The task is to find the pressure at which Si2GeSnO8 (Pm) has a band gap of 2.431 eV, allowing a deviation of 0.020 eV. To do so, we perform calculations with revPBE+D3(BJ) in GPAW 26.7.0. It should be mentioned that the crystal structures were taken from an earlier relaxation with PBE. In the present case, a calculation can be run at 0, 2.5, 5 and 7.5 GPa only.

At 0 GPa, the calculated value is 2.057 eV. With the first run at an end of the range and its result too low, the remaining candidates lie on one side. 5 GPa is run next and gives 2.303 eV. The last two runs define a straight line, which crosses the target at approximately 7.6 GPa. At the nearest available setting, 7.5 GPa, we obtain 2.423 eV. Since this value is close enough to the target of 2.431 eV, the search is complete. It took three runs.